We want to find the biaxial strain in the (100) plane at which LaTaSiGeO8 (I-4m2) has a minimum direct gap of 3.10 eV, give or take 0.01 eV. To find it, we run PBEsol in VASP. We can only run the calculation at a fixed set of settings, namely -1.5, -0.75, 0, +0.75 and +1.5 %.

Our first setting is 0 %, and it gives 3.20 eV. We're above the target, and from one run we can't see which way to go. The next run, at +1.5 %, gives 3.00 eV. Using a straight line through the two latest runs, we'd expect the target at about +0.75 %. We run the nearest setting, +0.75 %, and get 3.10 eV. So the result falls within the tolerance, and the search is finished after three runs.